Screening of crystals with the zinc-blende structure by maximum zone-centre phonon frequency without LO shift

Using PBE in the unnamed plane-wave code, the maximum zone-centre phonon frequency without LO shift of 11 crystals with the zinc-blende structure is calculated one candidate at a time until one lies within 10.0 cm⁻¹ of 128.7 cm⁻¹.

Earlier calculations give the bulk modulus for every candidate, as shown in the following table.

| candidate | bulk modulus (GPa) |
|---|---|
| SiC | 212.7 |
| GaP | 76.8 |
| InAs | 48.4 |
| SiGe | 73.8 |
| InP | 59.5 |
| AlSb | 49.3 |
| InN | 121.5 |
| InSb | 36.7 |
| CdTe | 35.1 |
| GeSn | 45.4 |
| GaN | 172.0 |

Earlier results for crystals with the zinc-blende structure show that those with a higher bulk modulus mostly have a higher maximum zone-centre phonon frequency without LO shift. This trend guides the choice of candidates. Starting with GeSn, the result is 216.2 cm⁻¹. Above the target, the search moves to a lower bulk modulus and takes CdTe (35.1 GPa). This gives 130.2 cm⁻¹. This crystal satisfies the tolerance and is the one looked for, and the search concludes after two runs.